**Ge3Sn (P3m1): setting the lattice parameter c by share of Ge replaced by Si**

For Ge3Sn (P3m1), the question is which share of Ge replaced by Si gives a lattice parameter c of 13.8430 Å, to within 0.0300 Å. It is answered with PBE calculations in ABINIT 10.8.3. Only the following settings can be calculated: 0, 16.7, 66.7, 83.3 and 100 %.

Starting at 66.7 % gives 13.5582 Å. This lies below the target, and one point gives no direction. A second run at 100 % returns 13.4144 Å. Drawing a straight line through the last two results gives about 1 %, so the next run is at 0 %, the nearest setting. It gives 13.9179 Å. From the last two runs, a linear estimate places the target at roughly 15 %. The run at 16.7 %, the nearest setting, yields 13.8351 Å. This is within the tolerance, so the search ends.